Among 9 crystals of space group P4mm that contain oxygen, we want one with a band gap of 3.34 eV, accepting a deviation of up to 0.10 eV. The candidates are run one by one with B3LYP in VASP 6.6.1. We did not relax the structures with the same method. They had been relaxed with PBE+D3(BJ) before these calculations.

The following table lists the mean atomic mass of each candidate, known before the search.

<table>
<tr><th>candidate</th><th>mean atomic mass (u)</th></tr>
<tr><td>In2IBrO2</td><td>78.1</td></tr>
<tr><td>MgHfO3</td><td>50.2</td></tr>
<tr><td>Sb2IBrO2</td><td>80.4</td></tr>
<tr><td>TiHgBi2O6</td><td>76.2</td></tr>
<tr><td>Bi2IBrO2</td><td>109.5</td></tr>
<tr><td>MgGeO3</td><td>29.0</td></tr>
<tr><td>MgZrO3</td><td>32.7</td></tr>
<tr><td>As2IBrO2</td><td>64.8</td></tr>
<tr><td>MgSnO3</td><td>38.2</td></tr>
</table>

For crystals of space group P4mm that contain oxygen, previous results suggest that the mean atomic mass and the band gap tend to move in opposite directions: a higher mean atomic mass mostly means a smaller band gap. The search makes use of this.

For the first candidate, In2IBrO2, the result is 1.02 eV. That is too low, so the next candidate should have a lower mean atomic mass. We chose MgGeO3, whose mean atomic mass is 29.0 u, and it gives 3.41 eV. This is within the tolerance, so this crystal is the one sought.